# Band gap of Zn3SO2 (Imm2) tuned by pressure

Goal: a band gap of 0.601 eV (within 0.010 eV) for Zn3SO2 (Imm2), to be reached by adjusting the pressure. All runs used PBE in VASP. We could run the calculations at 0, 3, 6 and 12 GPa, and at no other settings.

Started at 0 GPa. Result: 0.486 eV. The result of the first run, made at an end of the range of settings, was too low. That left only the settings on one side. 6 GPa was tried next and gave 0.606 eV. The result lay within the tolerance, so the search stopped there.